We want the biaxial strain in the (0001) plane at which ZnSiN2 (R-3m) has a band gap of 2.921 eV, with a tolerance of 0.030 eV. Each run is an rSCAN calculation in GPAW 26.7.0. The structures used here are not relaxed with the same method. They were relaxed earlier with PBE. For this question, the set of allowed settings is fixed: -3, -2, -1 and 0 %.

At 0 %, the first run gives 2.692 eV.

The result of the first run, made at the edge of the range of settings, was below the target. This leaves settings on one side only. Of these, -2 % is run next, with the result 2.979 eV.

Since the target falls between the values at -2 % and 0 %, we try -1 %, between these two settings. The result is 2.836 eV.

Settings -2 % and -1 % bracket the target of 2.921 eV, yet both results lie outside the tolerance, and no setting exists between them. The best available result is therefore 2.979 eV, obtained with -2 %. Drawing a straight line between the two results gives about -1.6 % as the point where the target would be reached.